**Picking out one of the crystals that contain aluminium by its minimum direct gap**

We search 10 crystals that contain aluminium for a minimum direct gap of 1.2 eV, within 0.1 eV, calculating one candidate at a time with rVV10 in Quantum ESPRESSO. Before these calculations, we relax the crystal structures with PBEsol. Our starting point is the mean atomic mass of each candidate, listed below.

```
candidate          mean atomic mass (u)
ScAl2GaN4 (P-42m)                  28.1
AlN (wurtzite)                     20.5
Al2Se3 (R-3c)                      58.2
AlGaIn2S6 (P-6m2)                  51.9
ScAl4InN6 (P3m1)                   29.3
AlGa3O6 (Cm)                       33.2
Al2InP3 (I-4m2)                    43.6
ScAl2InN4 (P-42m)                  33.7
Y2AlInN4 (R3m)                     47.0
Al2CS (R3m)                        24.5
```

Earlier results for crystals that contain aluminium show that those with a higher mean atomic mass mostly have a smaller minimum direct gap. We use this to guide the choice. For AlGa3O6, our first candidate, the minimum direct gap is 2.7 eV. The value is too high. Next comes AlGaIn2S6, whose mean atomic mass of 51.9 u is higher, and it gives 0.4 eV. We fit a straight line to the last two results and read off a mean atomic mass of about 45.4 u. Next is Y2AlInN4, whose mean atomic mass of 47.0 u is closest. It gives 1.4 eV. After three runs, we stop the search. The rule and the results point to a mean atomic mass between 47.0 u and 51.9 u, and no candidate we have not yet tried lies in that window. Y2AlInN4 comes closest, with 1.4 eV.